**Finding the biaxial strain in its plane at which Sb2TeSe2 (single layer) reaches the wanted mean nearest-neighbour distance**

Using MACE-MPA-0 in MACE, we search for the biaxial strain in its plane at which the mean nearest-neighbour distance of Sb2TeSe2 (single layer) equals 2.919 Å within 0.002 Å. Only the settings -1.5, 0, +1.5 and +3 % are available for runs.

The first run, at +1.5 %, gives 2.939 Å. So far the result is too high, and stretching a crystal usually moves its atoms apart. The search therefore moves to 0 %, giving 2.929 Å. The last two runs, joined by a straight line, point to about -1.5 %. The nearest setting available is -1.5 %, which gives 2.918 Å. This is close enough to the target, and the search ends after three runs.